Which of 13 films with (110) faces has an ionisation energy of 5.97 eV, within 0.09 eV? The ionisation energy is calculated with PBEsol in CP2K 2026.2, one candidate at a time. The calculations use structures relaxed previously with r2SCAN.

The band gap of each candidate is known from earlier calculations:

```
candidate       crystal structure    film  band gap (eV)
HfO2(110)                I4_1/amd   7.0 Å           3.51
TaCrO4(110)                I4_1md   9.3 Å           0.87
HfSi2C3(110)               Cmc2_1  14.9 Å           0.41
Sr2HfSiO6(110)              Fm-3m   8.2 Å           1.28
TlPbI3(110)                  Cmcm  13.1 Å           2.21
Zn2CdO3(110)               I4/mmm   6.7 Å           0.25
AlAs(110)             zinc blende   8.0 Å           1.09
CsKF2(110)                 P4/mmm   8.6 Å           4.55
Ca2AuN(110)                  Cmcm   3.4 Å           0.57
CdPb4Te5(110)                I4/m   7.1 Å           0.89
Li2SiO3(110)               Cmc2_1   4.7 Å           3.86
CuSi2N3(110)               Cmc2_1   4.7 Å           2.71
TiNiGe(110)          half-Heusler  11.9 Å           0.16
```

Earlier results for films with (110) faces show that those with a larger band gap mostly have a higher ionisation energy. This guides the choice of candidates.

The calculation for AlAs(110), the first candidate, yields 5.37 eV.

Since that is too low, TlPbI3(110), with a larger band gap of 2.21 eV, is next. Result: 5.91 eV.

The crystal fits the target 5.97 eV. The search is finished.